Search over share of In replaced by Ga for a set transverse speed of sound of ScIn3O6 (R3)

The question is which share of In replaced by Ga brings the transverse speed of sound of ScIn3O6 (R3) to 3.296 km/s, within 0.030 km/s. Calculations with SevenNet-0 in SevenNet answer it. The available settings are 0, 33.3, 66.7 and 100 %. No others can be run.

Starting at 33.3 % yields 3.127 km/s.

The result lies below the target. With one point, the trend is unknown. The next run, at 66.7 %, gives 3.277 km/s. This is close enough to 3.296 km/s. The search is complete.